# Screening crystals that contain gallium by Young's modulus

The target is a Young's modulus of 158.8 GPa, with a tolerance of 5.0 GPa, among 10 crystals that contain gallium. Each candidate is calculated separately with PET-OMAD-S in UPET 0.3.1.

Here is the formation energy of each candidate, taken from earlier calculations:

```
candidate          formation energy (eV/atom)
CaZnGaPt (R3m)                        -0.6237
Ga3In2P5 (R3m)                        -0.2910
NaGaSi (P4/nmm)                       -0.0366
Y2ScGaN4 (R3m)                        -1.4316
GaPt (P2_13)                          -0.6526
ScGaN2 (Cm)                           -1.1516
GaCd3Pt2 (Pn-3m)                      -0.2323
Al6GaBSb8 (P-42m)                     -0.0111
Al2GaBiAs2 (P3m1)                     -0.1547
GaAl3As4 (P-43m)                      -0.3979
```

In earlier results for crystals that contain gallium, the formation energy and the Young's modulus mostly move in opposite directions. A higher formation energy therefore points to a lower Young's modulus, and that guides the choice.

1. I started with CaZnGaPt and got a Young's modulus of 69.9 GPa.
2. The last result lies below the target. Going to a lower formation energy, the choice is Y2ScGaN4 with -1.4316 eV/atom, giving 192.4 GPa.
3. A straight line through the last two results puts the target at a formation energy of about -1.2100 eV/atom. Of the remaining candidates, ScGaN2 comes closest with -1.1516 eV/atom, and it gives 153.4 GPa.

The closest we got was 153.4 GPa for ScGaN2. Based on the computed values and the rule the search followed, the formation energy we are looking for should lie between -1.4316 eV/atom and -1.1516 eV/atom. There is no untried candidate in that range, so the search stops here.